I want to know at which thickness of a film with (010) faces the mean nearest-neighbour distance of ZnGeN2 (P2_1/c) reaches 1.8510 Å, within 0.0020 Å. I answer this with PBEsol calculations in GPAW 26.7.0. The available runs cover 6.4, 9.6, 12.7 and 15.9 Å and nothing in between.

Starting at 9.6 Å, I obtain 1.8705 Å. The value is too high. With a single run I cannot tell the direction, so I make a second run at 12.7 Å, which gives 1.8776 Å.

The last step went the wrong way, so I try 6.4 Å, on the other side. It gives 1.8516 Å. This lies close enough to the target of 1.8510 Å, and I stopped after three runs.